The question is which of 16 crystals of two elements has a minimum direct gap of 2.188 eV, within 0.200 eV. I calculated candidates one at a time using PBEsol in Elk. The crystal structures were relaxed with r2SCAN before these calculations. I had the mean atomic mass for every candidate beforehand. Here it is:

```
candidate     structure  mean atomic mass (u)
SiGe3             P-4m2                  61.5
Li2O       antifluorite                  10.0
GaO              I4/mmm                  42.9
AlN            wurtzite                  20.5
CsF           rock salt                  76.0
HgTe             P3_121                 164.1
AlN           rock salt                  20.5
Y2S3              P-3m1                  54.8
Si3Ge              Cmcm                  39.2
AlSb        zinc blende                  74.4
Al2O3               R3m                  20.4
HfSe2             I-42d                 112.1
GeTe          rock salt                 100.1
SrO           rock salt                  51.8
SiC               P-6m2                  20.0
LiF           rock salt                  13.0
```

In earlier results for crystals of two elements, the minimum direct gap is mostly smaller when the mean atomic mass is higher. This trend guides the choice.

The search starts at LiF, whose minimum direct gap is 9.230 eV. Too high. I moved to HfSe2, whose mean atomic mass is higher at 112.1 u, and got 2.126 eV. This crystal is the match, and the search is finished after two runs.